**Selection among crystals of space group I4_1/amd by band gap**

A crystal is sought among 9 crystals of space group I4_1/amd whose band gap lies within 0.09 eV of 4.46 eV. The candidates are calculated in turn with HSE06, run in VASP. Structural relaxation preceded the calculations and was done with PBEsol.

The following table gives the known mean atomic mass of every candidate.

| candidate | mean atomic mass (u) |
|---|---|
| NaScO2 | 25.0 |
| ScNO4 | 20.5 |
| ScPO4 | 23.3 |
| ScAsO4 | 30.6 |
| NaBiS2 | 74.0 |
| CeO2 | 57.4 |
| YVO4 | 34.0 |
| ScSbO4 | 38.5 |
| NaLaS2 | 56.5 |

For crystals of space group I4_1/amd, earlier results suggest that a higher mean atomic mass usually comes with a smaller band gap, so the choice follows that trend.

The search begins with NaLaS2, and the result is 3.27 eV.

Since the value falls short of the target, we turn to a crystal with a lower mean atomic mass, ScSbO4 (38.5 u). Its result is 3.80 eV.

This is too low, so a crystal with a lower mean atomic mass is taken next: ScAsO4, with 30.6 u. It gives 5.64 eV.

Joining the last two results by a straight line gives a mean atomic mass of about 35.7 u for the target. Among those left, YVO4 is closest, at 34.0 u, and it gives 4.46 eV.

Its result lies within the tolerance, so this is the crystal that was looked for.